Locating a specified formation energy among crystals that contain zinc

Among 11 crystals that contain zinc, the search looks for one with a formation energy of −0.68 eV/atom, within 0.04 eV/atom. Each candidate is calculated separately with r2SCAN in VASP 6.6.1.

The table below collects the mean nearest-neighbour distance of all candidates, as obtained in earlier calculations.

```
candidate           mean nearest-neighbour distance (Å)
CaZn3O4 (R-3m)                                    2.186
MgZn2S3 (Cc)                                      2.350
Mg3Zn (Cu3Au type)                                3.032
Zn5CdO6 (P3m1)                                    1.986
Zn5Te4Se (R3m)                                    2.585
Zn3Se2S (Cmc2_1)                                  2.375
ZnSn4S5 (I4/mmm)                                  2.488
Zn2BeTeSe2 (P3m1)                                 2.376
Mg3Zn4HgS8 (R3m)                                  2.367
ZnSe (rock salt)                                  2.661
Zn3Cd3Te4Se2 (Pm)                                 2.609
```

In crystals that contain zinc, the formation energy is mostly higher when the mean nearest-neighbour distance is larger, as earlier results show. The search uses this trend to pick candidates. First calculated is Zn3Se2S. Its formation energy comes out as −0.88 eV/atom. With the value too low, ZnSn4S5 follows, with a larger mean nearest-neighbour distance of 2.488 Å. It yields −0.46 eV/atom. The linear estimate from the last two results is a mean nearest-neighbour distance of about 2.429 Å. The closest remaining candidate is Zn2BeTeSe2, with 2.376 Å. It gives −0.73 eV/atom. Result of the search: no match. Over three runs, the computed values together with the search rule have placed the expected mean nearest-neighbour distance between 2.376 Å and 2.488 Å, and no untried candidate is in that range. The closest value obtained is −0.73 eV/atom for Zn2BeTeSe2.